This search looks through 16 crystals of the WC type for a maximum zone-centre phonon frequency without LO shift of 149.3 cm⁻¹, within 10.0 cm⁻¹. I ran r2SCAN calculations in the unnamed plane-wave code for one candidate after another.

The table below gives the mean nearest-neighbour distance of each candidate, taken from earlier calculations.

```
candidate  mean nearest-neighbour distance (Å)
CuPt                                      2.65
AgSb                                      3.02
LiPt                                      2.63
AgPd                                      2.82
MoSb                                      2.73
HfSe                                      2.72
InAg                                      2.95
MgZn                                      2.85
GaAg                                      2.79
InPd                                      2.77
TiC                                       2.21
AlRu                                      2.55
ZnPt                                      2.63
AlAg                                      2.78
CuIr                                      2.64
AlRh                                      2.54
```

I guide the choice by a trend seen in earlier results for crystals of the WC type: those with a larger mean nearest-neighbour distance mostly have a lower maximum zone-centre phonon frequency without LO shift. I started with InPd and obtained 192.0 cm⁻¹. Since the value exceeds the target, I took MgZn, whose mean nearest-neighbour distance is larger at 2.85 Å. The result was 262.3 cm⁻¹. The result for MgZn moved away from the target, against the rule of thumb, so mean nearest-neighbour distance alone does not settle the matter. I continued the search. To bring the value down, I picked AgSb, with a larger mean nearest-neighbour distance (3.02 Å), and got 117.3 cm⁻¹. Linear estimate: mean nearest-neighbour distance of about 2.98 Å. Nearest remaining candidate: InAg, 2.95 Å. Result: 150.6 cm⁻¹. This is the crystal the search was meant to find, and no further candidates need checking.